Choosing the biaxial strain in the (001) plane that gives NiRuGe2 (Pmc2_1) a wanted volume per atom

Here the task is to find which biaxial strain in the (001) plane gives NiRuGe2 (Pmc2_1) a volume per atom of 14.159 Å³, within 0.030 Å³, and PET-OMat-S calculations in UPET do the work. We're limited here, because the only settings available for a run are -1.2, 0, +1.2 and +2.4 %.

Beginning at 0 %, the result is 14.338 Å³.

What we have so far is too high. Physics helps here: stretching a crystal usually gives it more volume. Following that, the next setting is -1.2 %, and it gives 14.163 Å³. That is within the tolerance of the target, so the search stops here.